# Screening crystals of four elements for a given value of minimum direct gap

This section searches 10 crystals of four elements for one whose minimum direct gap is 2.10 eV, within 0.20 eV. Each candidate is calculated in turn with HSE06 in the unnamed code. Earlier calculations give the following volume per atom for each of the candidates.

| candidate | volume per atom (Å³) |
|---|---|
| MgInAgSe3 (Cm) | 27.669 |
| Y2CdSiO6 (R-3) | 11.621 |
| AlGaIn2Sb4 (R3m) | 32.044 |
| SrMoTeO6 (P312) | 14.784 |
| Zn2Cd3Te3S2 (R3m) | 28.773 |
| MgAg2GeTe4 (I-42m) | 32.118 |
| Ga2In2Sb3As (Pmm2) | 30.294 |
| Cu2ZnSnSe4 (I-4) | 23.481 |
| CaInAgSe3 (Cm) | 30.691 |
| Ca2ZnWO6 (I4/m) | 11.757 |

Since earlier results for crystals of four elements show that those with a larger volume per atom mostly have a smaller minimum direct gap, the volume per atom of each candidate offered a guide to where its minimum direct gap would lie.

1. Zn2Cd3Te3S2 is calculated first. Its minimum direct gap is 0.80 eV.
2. This is too low, so a crystal with a smaller volume per atom is next: Cu2ZnSnSe4, whose volume per atom is 23.481 Å³. It gives 0.87 eV.
3. With the value too low, a candidate with a smaller volume per atom follows. SrMoTeO6, whose volume per atom is 14.784 Å³, gives 2.03 eV.

This matches the target of 2.10 eV, so the search stops with this crystal.